Goal: find among 12 crystals of the Cu3Au type one with a volume per atom of 11.34 Å³ within 0.60 Å³. Candidates are calculated one after another using MACE-MPA-0 in MACE 0.3.16.

Candidates and their known mean atomic mass:

```
candidate	mean atomic mass (u)
TaRh3	122.4
CdAu3	175.8
YGa3	74.5
SrBi3	178.6
ScPt3	157.5
CoNi3	58.8
NiCu3	62.3
Ni3Sb	74.5
YIn3	108.3
YTl3	175.5
Ni3Pt	92.8
Ti3Hg	86.0
```

Earlier results for crystals of the Cu3Au type show a trend. Those with a higher mean atomic mass mostly have a larger volume per atom. This guides the choice of the next candidate.

1. Candidate 1 is TaRh3. The calculated volume per atom is 14.87 Å³.
2. Too high. So the next pick has a lower mean atomic mass. Ni3Pt, with 92.8 u, gives 12.21 Å³.
3. A straight line through the last two results puts the target at a mean atomic mass of about 83.1 u. Ti3Hg comes nearest among those left, at 86.0 u. It gives 17.45 Å³.
4. Ti3Hg went the wrong way. So the mean atomic mass alone does not decide the result. The search continues. Since the value is too high, we choose CoNi3, whose mean atomic mass is lower at 58.8 u. The result is 10.95 Å³.

This crystal fits. The search is complete after four runs.